Task: find which of 12 crystals that contain lithium had a band gap of 0.838 eV, within 0.070 eV. The band gap was calculated with LAK in VASP, one candidate at a time. Structures used here came from an earlier relaxation with LDA.

Candidates, with their mean atomic mass already known:

```
candidate         structure  mean atomic mass (u)
Li4Zn4As3P            P-43m                    45
Li7TaSe6                 R3                    50
Li7TaO6                  R3                    23
LiZnAs         half-Heusler                    49
Li2Zn2AsP             P-4m2                    42
Ca2LiLaTi4O12        I4/mmm                    30
Li2Bi2Se3S             Imm2                    88
LiAg7                 Fm-3m                    95
LiZnP          half-Heusler                    34
Li3Sb              P6_3/mmc                    36
LiLaSb2O7             I-4m2                    46
Li7TaS6                  R3                    30
```

The next candidate was chosen using earlier results for crystals that contain lithium, in which a higher mean atomic mass mostly came with a smaller band gap.

The first crystal calculated was Li7TaSe6, with a result of 1.240 eV. Too high, so a crystal with a higher mean atomic mass was taken next: Li2Bi2Se3S (mean atomic mass 88 u). It gave 0.864 eV. The value fell within the tolerance, so the search ended with this crystal.